Selecting a crystal from crystals that contain sodium by its longitudinal speed of sound

Which of 10 crystals that contain sodium has a longitudinal speed of sound of 5.69 km/s, within 0.10 km/s? We calculate the longitudinal speed of sound one candidate at a time with PET-MAD-S 1.6 in UPET. The following table collects the mean atomic mass, which is known in advance for all candidates.

| candidate | structure | mean atomic mass (u) |
|---|---|---|
| NaAgIBr | R3m | 84.42 |
| Na2LiBr2Cl | P3m1 | 41.36 |
| NaSnSb | P6_3mc | 87.82 |
| NaLi2Si | I4/mmm | 16.24 |
| Na3SI | Pm-3m | 45.59 |
| NaMoSe3 | cubic perovskite | 71.17 |
| NaLaTeSe | R3m | 92.12 |
| NaH | rock salt | 12.00 |
| KNaAu4 | P6_3mc | 141.66 |
| Na2VBiO6 | R3 | 40.19 |

Previous results for crystals that contain sodium suggest that their longitudinal speed of sound mostly falls as the mean atomic mass rises, being lower where the mean atomic mass is higher. This relation guided which candidates were tried.

Starting with Na2VBiO6, the calculated longitudinal speed of sound is 4.91 km/s. This is too low, so a crystal with a lower mean atomic mass comes next: NaH, whose mean atomic mass is 12.00 u. It gives 5.74 km/s. That places it within the tolerance, and the search concludes after two runs.